# Screening crystals that contain germanium for a target minimum direct gap

The question is which of 8 crystals that contain germanium reaches a minimum direct gap of 0.461 eV, within 0.070 eV. We answer it by calculating one candidate after the other with PBEsol in VASP.

Below is the formation energy of each candidate, taken from earlier calculations.

```
candidate      structure  formation energy (eV/atom)
K2Hg3Ge2S8            C2                     -0.5570
MgIn2GeO6             R3                     -1.9409
GePbSeS           Pmn2_1                     -0.3751
MgGeSnS3            P3m1                     -0.6850
ZrGe3O8             P2/m                     -2.1604
HfTiGe2O6           Amm2                     -2.3906
Hf2GeSnO8           P2/m                     -2.6653
TiPtGe      half-Heusler                     -0.8967
```

Earlier results for crystals that contain germanium show that those with a higher formation energy mostly have a smaller minimum direct gap. We use this to guide the choice.

The first candidate is MgGeSnS3, and its minimum direct gap comes out as 0.294 eV.

The result is below the target. We therefore try MgIn2GeO6, with a lower formation energy of -1.9409 eV/atom, and obtain 2.049 eV.

A straight line through the last two results puts the target at a formation energy of about -0.8045 eV/atom. Among the crystals left, TiPtGe comes nearest, with -0.8967 eV/atom, and it gives 1.802 eV.

After three runs, the search ends without a match. Taken together, the results so far and the rule that guided the search place the wanted crystal at a formation energy between -0.8967 eV/atom and -0.6850 eV/atom, yet none of the untried candidates falls in that range. The closest result was that of MgGeSnS3, at 0.294 eV.